The aim is to find, among 12 crystals of three elements, a crystal whose transverse speed of sound is 2.91 km/s to within 0.10 km/s. The transverse speed of sound was computed with PBE in GPAW 26.7.0, one candidate at a time.

The following table gives the known mean atomic mass of each candidate.

| candidate | structure | mean atomic mass (u) |
|---|---|---|
| ZrCu2Hg | Heusler | 104.73 |
| CaGa2Se4 | I-4 | 70.77 |
| MgTiSe3 | R-3 | 61.82 |
| Li4SeS | R-3m | 23.13 |
| Si5SnC6 | P31m | 27.60 |
| ZrTiC2 | P4/mmm | 40.78 |
| TaNbSi2 | P4/mmm | 82.51 |
| Li3NbS4 | P-43m | 30.25 |
| ScGaF6 | R-3 | 28.58 |
| Cd4Te3S | P-43m | 108.06 |
| Li3SbS4 | P-43m | 33.85 |
| Ga2InAs3 | P6_3mc | 79.84 |

For crystals of three elements, earlier results indicate that the transverse speed of sound is mostly lower where the mean atomic mass is higher. The choice of candidates follows this trend.

The first candidate is Li3SbS4, whose transverse speed of sound comes out as 1.77 km/s.

The result falls short of the target, which points to a crystal with a lower mean atomic mass. For Li4SeS, with 23.13 u, the value is 3.57 km/s.

A straight line through the last two results puts the target at a mean atomic mass of about 27.06 u. Of the candidates left, Si5SnC6 comes nearest (27.60 u), and it gives 6.30 km/s.

Here the rule of thumb does not hold: Si5SnC6 moves the result away from the target. Other factors besides the mean atomic mass evidently matter, and the search continues. Since the result is too high, we moved to a higher mean atomic mass and calculated Li3NbS4 (30.25 u), obtaining 1.96 km/s.

Since the result is too low, we moved to a lower mean atomic mass and calculated ScGaF6 (28.58 u), obtaining 2.86 km/s.

That matches the target of 2.91 km/s, so this is the crystal sought, found after five runs.